# Which pressure gives Nb2C (CdI2 type) the wanted lattice parameter c

The question was at which pressure the lattice parameter c of Nb2C (CdI2 type) reached 4.962 Å, within 0.004 Å. We answered it with PBE+rVV10L calculations in VASP. We could run the calculations at 0, 3, 6 and 12 GPa and at no other settings.

The first run was at 0 GPa. It gave 4.974 Å. So far the result was too high. It is known that pressure usually shortens the lattice parameters. That pointed to 6 GPa as the next setting. The run gave 4.932 Å. The linear estimate from the last two runs was about 1.7 GPa. The nearest setting we could use was 3 GPa. There the value was 4.952 Å. Results for the neighbouring settings 0 GPa and 3 GPa bracketed the target of 4.962 Å. Neither was close enough. The best was 3 GPa, with 4.952 Å. A straight line between the two results hit the target at about 1.6 GPa. No setting was found.